### Selecting a candidate by mean nearest-neighbour distance from crystals that contain europium

This memo reports a search among 10 crystals that contain europium for one with a mean nearest-neighbour distance of 2.54 Å, to within 0.03 Å. Candidates are calculated one after another with PBE using VASP. Known values of mean atomic mass for all candidates are given in the following table.

| candidate | structure | mean atomic mass (u) |
|---|---|---|
| EuCo2As2 | I4/mmm | 83.9 |
| SrEuZrHfO6 | F-43m | 60.5 |
| BaEuHfTiO6 | F-43m | 61.2 |
| EuSe | rock salt | 115.5 |
| Eu3GaO | Pm-3m | 108.3 |
| EuO | rock salt | 84.0 |
| EuTe | rock salt | 139.8 |
| EuS | rock salt | 92.0 |
| EuCd2SbAs | P3m1 | 114.7 |
| EuIr2Ge2 | I4/mmm | 136.3 |

As earlier results for crystals that contain europium show, a higher mean atomic mass usually means a larger mean nearest-neighbour distance. Candidates are chosen with this in mind. Run 1: EuIr2Ge2, with 2.63 Å. The value is above target. A lower mean atomic mass should help, so EuCd2SbAs (mean atomic mass 114.7 u) was run next and gives 2.90 Å. EuCd2SbAs goes against the rule of thumb, showing that mean atomic mass does not fully determine the result. Further candidates follow. Next, EuO, picked for its lower mean atomic mass of 84.0 u because the last value was too high. It returns 2.53 Å. This is the crystal the search was looking for, so it ends here.